Below, the biaxial strain in the (110) plane is varied for InAgI2 (I4/mcm) until its minimum direct gap lies within 0.01 eV of 0.80 eV. The calculations were done in FLEUR with LDA (VWN). The structures used here are not relaxed with the same method. They were relaxed earlier with r2SCAN. Calculations are available only at the following settings: -1, 0, +1 and +2 %.

At 0 %, the first run gives 0.73 eV. That is too low, and one run alone does not show which way to go, so a second run is made at +1 %. It gives 0.80 eV. The target is reached at +1 %, where the value is 0.80 eV. That took two runs altogether.